The aim is to find the biaxial strain in the (001) plane at which the in-plane stress of Fe2PdIr (P4/mmm) reaches 2.13 GPa, to within 0.20 GPa. This is determined from calculations with PET-OMat-S in UPET 0.3.1. Calculations are available only at -1.6, -0.8, +0.8 and +1.6 %.

The search begins at -0.8 %, which gives -1.62 GPa.

At this stage the result is too low. It is known that more stretching needs more tensile stress, so the search moved to +1.6 %, which gave 2.59 GPa.

Between -0.8 % and +1.6 % the value must pass the target. At +0.8 %, in between, the result is 1.43 GPa.

The target of 2.13 GPa falls between the results of two adjacent settings, +0.8 % and +1.6 %, and no available setting lies between these. Neither result is within the tolerance. The best available is +1.6 %, giving 2.59 GPa, and a straight-line estimate places the target near +1.28 %.

All runs described above are listed below in the order in which they were carried out.

| strain (%) | in-plane stress (GPa) |
|---|---|
| -0.8 | -1.62 |
| 1.6 | 2.59 |
| 0.8 | 1.43 |